Among 14 crystals of space group Amm2, one with a density of 1.740 g/cm³ to within 0.300 g/cm³ is sought. Candidates are calculated one after another, using PBE in VASP 6.6.1. The mean atomic mass of each candidate is already known and is listed below.

```
candidate	mean atomic mass (u)
Hf3NbO8	63.03
Hf3Nb5C5N3	68.88
W2SiGe3	102.28
KLuTi2O6	40.58
BaTiO3	46.64
ZrHf2TiO8	52.01
BaTiSe3	84.42
YIrC2	76.29
Ta2SiGe3	101.31
Zr2HfTiO8	44.73
Zn3CdSe4	78.05
BaTiS3	56.28
Li5PS4Cl2	22.07
KNa2S3	30.21
```

Earlier results for crystals of space group Amm2 show that those with a higher mean atomic mass mostly have a higher density. This guides the choice of candidates.

1. The search begins with Zr2HfTiO8, which gives 6.654 g/cm³.
2. With the value too high, the next choice is Li5PS4Cl2, whose mean atomic mass of 22.07 u is lower. The calculation gives 1.943 g/cm³.

The value is within the tolerance of the target, so this is the crystal that was looked for, and two runs were needed.